The question was at which biaxial strain in the (0001) plane the strain normal to the plane of Mo2TeSe2S (P3m1) reached −0.83 %, within 0.08 %. I answered it with calculations using LDA in Quantum ESPRESSO 7.5. Runs were possible at -1.6, -0.8, +0.8 and +1.6 % and at no other settings.

Starting at −1.6 %, I got 0.80 %.

With the result too high, I used the fact that a crystal that is stretched in a plane usually gets thinner across it to pick the side of the next step. −0.8 % gave 0.39 %.

A straight line through the last two runs reached the target at about +1.58 %. The nearest available setting was +1.6 %, which gave −0.83 %.

Since that was close enough to −0.83 %, no further runs were needed.